The question here concerns AsF5 (I4/m): what biaxial strain in the (001) plane brings its density to 3.348 g/cm³, give or take 0.010 g/cm³? Calculations with SevenNet-0+D3(BJ), carried out in SevenNet 0.13.0, provide the answer. In answering it, we can draw only on calculations at -1.6, -0.8, 0, +0.8 and +1.6 %, the settings at which runs are possible.

A first calculation at −1.6 % returns 3.484 g/cm³. The result up to this point is too high. It is known that stretching a crystal usually lowers its density, so the setting has to be shifted accordingly, and with −0.8 % the calculation gives 3.431 g/cm³.

The linear estimate based on the two most recent runs is about +0.45 %. Since +0.8 % is the nearest setting available, we calculate there and find 3.330 g/cm³. Since the runs at −0.8 % and +0.8 % bracket the target, we choose 0 %, which lies between them, and obtain 3.380 g/cm³. In the end, no setting qualifies. The target of 3.348 g/cm³ falls between the results for the adjacent settings 0 % and +0.8 %, and both lie outside the tolerance. The closest result belongs to +0.8 %, namely 3.330 g/cm³, and linear interpolation between the two indicates that the target would be met at about +0.51 %.